I searched for the share of La replaced by Y at which the calculated formation energy of La2Zr2O7 (Fd-3m) equals -3.8681 eV/atom within 0.0010 eV/atom. All runs used r2SCAN in VASP 6.6.1. I could run the calculations only at the following settings: 0, 25, 50, 75 and 100 %.

The first run, at 50 %, gave -3.8517 eV/atom. The value was too high. Since one run alone does not indicate the direction, a second run followed at 100 %, giving -3.8427 eV/atom. That step took the value away from the target. The next run was at 25 %, on the opposite side, and gave -3.8596 eV/atom. That step moved toward the target without reaching it. The next run, further on at 0 %, gave -3.8683 eV/atom. This falls within the tolerance, and the search was complete.